Using PBE+D3(BJ) in VASP 6.6.1, I searched for the biaxial strain in the (0001) plane at which TiSnS4 (P-3m1) has a maximum zone-centre phonon frequency without LO shift of 361 cm⁻¹, within 1 cm⁻¹. Calculations are possible at -1.6, -0.8, 0, +0.8 and +1.6 % only, and at no other setting.

My first run was at 0 %, and the result is 372 cm⁻¹. Since the result is too high and one run cannot show the direction, I ran a second calculation at -0.8 %. The result is 378 cm⁻¹. Drawing a straight line through the last two points puts the target at about +1.47 %. At +1.6 %, the closest available setting, the result is 361 cm⁻¹. The result meets the target of 361 cm⁻¹ within the tolerance, so the search ends after three runs.